The pressure at which BaSrZr2S6 (P-6m2) reaches a given density

The task here is to find the pressure at which the density of BaSrZr2S6 (P-6m2) comes to 3.93 g/cm³, within 0.01 g/cm³. We answer it by calculation with PBE in CP2K 2026.2. We are restricted to the settings 0, 0.5, 1 and 2 GPa, since these are the only ones for which calculations can be run.

A first calculation at 0 GPa yields 3.89 g/cm³. It helps here to recall that pressure raises the density. The value obtained so far is too low, so the next run uses 0.5 GPa, on the side this indicates, and yields 3.93 g/cm³. With this result inside the tolerance, the search is complete. It took two runs.